Calculations with PBE, run in VASP, were set up to find the biaxial strain in the (001) plane at which the density of KLaTi2O6 (P4/mmm) reached 5.081 g/cm³, give or take 0.007 g/cm³. Only a fixed set of settings was available for the simulations: -2.4, -1.6, -0.8 and 0 %.

Starting at −2.4 %, the calculation returned 5.180 g/cm³. The value so far was too high. Since stretching a crystal usually lowers its density, the next run used −1.6 %, which gave 5.132 g/cm³. A straight line through the last two runs reached the target at about −0.75 %. The nearest available setting was −0.8 %, which gave 5.083 g/cm³. That was close enough to 5.081 g/cm³, and the search ended after three runs.